For HfTiN2 (C2/m), the volume per atom should reach 11.00 Å³, within 0.02 Å³. The task is to find the biaxial strain in the (001) plane at which this happens. Each run is an r2SCAN calculation in VASP 6.6.1. Results can be computed for 0, +0.8, +1.6 and +2.4 %, but not for any other setting.

I started at 0 %. This gives 10.64 Å³.
So far the result is too low. Since stretching a crystal usually gives it more volume, the next setting should be +0.8 %. The run with +0.8 % gives 10.76 Å³.
The last two runs define a straight line. This line reaches the target at roughly +2.40 %. The run at the nearest setting, +2.4 %, gives 10.99 Å³.
This is within the tolerance. The search is complete.